We calculate the Fermi velocity of 9 crystals that contain tellurium one by one with LDA in Quantum ESPRESSO until one reaches 2.2 ×10⁵ m/s within 0.2 ×10⁵ m/s. The table below lists the mean atomic mass of each candidate, which is already known.

```json
[
  {"candidate": "MnZnTe2 (R3m)", "mean atomic mass (u)": 93.9},
  {"candidate": "MnCdTe2 (P-3m1)", "mean atomic mass (u)": 105.6},
  {"candidate": "WTeSe (P3m1)", "mean atomic mass (u)": 130.1},
  {"candidate": "ZrTeSe (P3m1)", "mean atomic mass (u)": 99.3},
  {"candidate": "AgSbTe2 (R-3m)", "mean atomic mass (u)": 121.2},
  {"candidate": "HgTe (rock salt)", "mean atomic mass (u)": 164.1},
  {"candidate": "Cr2TeSe (P4mm)", "mean atomic mass (u)": 77.6},
  {"candidate": "CoTe2 (CdI2 type)", "mean atomic mass (u)": 104.7},
  {"candidate": "HfTe2 (CdI2 type)", "mean atomic mass (u)": 144.6}
]
```

The choice follows a trend from earlier results for crystals that contain tellurium: where the mean atomic mass is higher, the Fermi velocity is mostly higher.

1. Our first calculation, for WTeSe, yields a Fermi velocity of 3.5 ×10⁵ m/s.
2. We are above the target and move to a lower mean atomic mass: AgSbTe2, at 121.2 u, yields 8.1 ×10⁵ m/s.
3. This time the rule of thumb fails: AgSbTe2 moves the result away from the target. We keep in mind that mean atomic mass is not all that counts and go on. We are above the target and move to a lower mean atomic mass: Cr2TeSe, at 77.6 u, yields 2.1 ×10⁵ m/s.

This is the crystal in question, and the search ends after three runs.